# Biaxial strain in the (010) plane required for a target minimum direct gap in SiGeSn2O8 (Cmm2)

Calculations with PBE in CP2K were used to find the biaxial strain in the (010) plane at which the minimum direct gap of SiGeSn2O8 (Cmm2) came to 2.02 eV, to within 0.03 eV. Structural relaxation had been done beforehand with PBEsol. Runs were available for -3.6, -2.4, -1.2 and 0 %, and only for these.

The search began at 0 %, which gave 1.32 eV. Next came −2.4 %, which gave 1.79 eV. It was chosen because the first run, made at an extreme setting, had given a value that was too low, leaving settings on one side only. Taking a straight line through the previous two runs, the target lay at about −3.6 %. −3.6 % was the nearest setting available and gave 2.02 eV. The search ended here, since the result was within the tolerance.

All runs are collected in the table below, in the sequence in which they were performed.

```
strain (%)  minimum direct gap (eV)
0                              1.32
−2.4                           1.79
−3.6                           2.02
```